### Finding the biaxial strain in the (001) plane that gives AuBr (P4_2/ncm) the wanted minimum direct gap

The task is to determine the biaxial strain in the (001) plane that brings the minimum direct gap of AuBr (P4_2/ncm) to 1.216 eV ± 0.008 eV, by calculations with rev-vdW-DF2 in CP2K. No setting other than -1.6, -0.8, 0, +0.8 and +1.6 % is available for a run.

The first run, at -0.8 %, gives 1.180 eV. This is too low, and one run does not show which direction to take. A second run at 0 % gives 1.220 eV. With the target at 1.216 eV, the result falls within the tolerance. The search therefore stops. Exactly 1.216 eV would correspond, by interpolation, to about -0.080 %.